For ZrAlCN (P4/mmm), the biaxial strain in the (001) plane is varied until the density is within 0.010 g/cm³ of 5.320 g/cm³. The runs use PET-OMAD-S in UPET. Results can be obtained for -1.5, -0.75, 0, +0.75 and +1.5 %, and for no setting in between or beyond.

Starting at 0 %, the result is 5.411 g/cm³. So far the result is too high. It is known that stretching a crystal usually lowers its density. This points to +1.5 % as the next setting, and it gives 5.300 g/cm³. The next run is placed at +0.75 %, between 0 % and +1.5 %, whose results enclose the target. It gives 5.354 g/cm³. No setting meets the target. +0.75 % and +1.5 % are neighbouring settings whose results bracket 5.320 g/cm³, but neither lies within the tolerance. The closer one is +1.5 %, with 5.300 g/cm³. A straight line between the two results reaches 5.320 g/cm³ at about +1.22 %.

The table below lists all runs described above in the order they were performed.

```
strain (%),density (g/cm³)
0,5.411
1.5,5.300
0.75,5.354
```